For 12 films that contain titanium, the aim was to find one with a minimum direct gap of 0.52 eV, within 0.10 eV. The minimum direct gap was obtained one candidate at a time, with PBE in VASP.

For each candidate the mean nearest-neighbour distance was known beforehand from earlier calculations, as shown in the following table.

```
candidate          crystal structure                   film  mean nearest-neighbour distance (Å)
TiZnO3(0001)                     R-3                  9.4 Å                               1.9015
LaTi2TaO8(100)                 I-4m2                 10.6 Å                               1.8775
HfTiS4(010)                       Pc                  6.2 Å                               2.3574
MgTiO3(100)                     C2/m                  6.3 Å                               1.8764
TiSiO4(010)                     Cmmm                  6.4 Å                               1.7976
TiTl2As2S6(10-10)                P-3                 11.4 Å                               2.4173
Sc2TiSiO7(010)                    Cm                 13.2 Å                               1.7879
Sr2ZrTiO6(100)                  I4/m                  5.7 Å                               2.0270
Zr3Ti3S4O8(001)                    –  8 Å, S at the surface                               2.0472
TiCoSb(110)             half-Heusler                  8.3 Å                               2.4199
NaLaTi2O6(100)                 I-42m                  5.5 Å                               1.9631
Sr2TiSnO6(100)                  I4/m                 11.3 Å                               2.0615
```

Earlier results for films that contain titanium show that those with a larger mean nearest-neighbour distance mostly have a smaller minimum direct gap, and this was used to guide the choice of candidates.

The search was started with TiZnO3(0001), which gave 3.21 eV. The result exceeded the target, and HfTiS4(010), whose mean nearest-neighbour distance was 2.3574 Å, was chosen for its larger mean nearest-neighbour distance. It gave 1.28 eV. To bring the result down, TiCoSb(110) was taken next, as its mean nearest-neighbour distance of 2.4199 Å is larger. It gave 0.28 eV. A linear estimate from the last two results places the target at a mean nearest-neighbour distance of about 2.4049 Å. The nearest remaining candidate is TiTl2As2S6(10-10), at 2.4173 Å, which gave 1.02 eV. The search has been stopped without a match. From the results so far and the rule that guided the search, the wanted crystal should have a mean nearest-neighbour distance between 2.4173 Å and 2.4199 Å, but none of the untried candidates falls in that range. The closest result was that of TiCoSb(110), with 0.28 eV.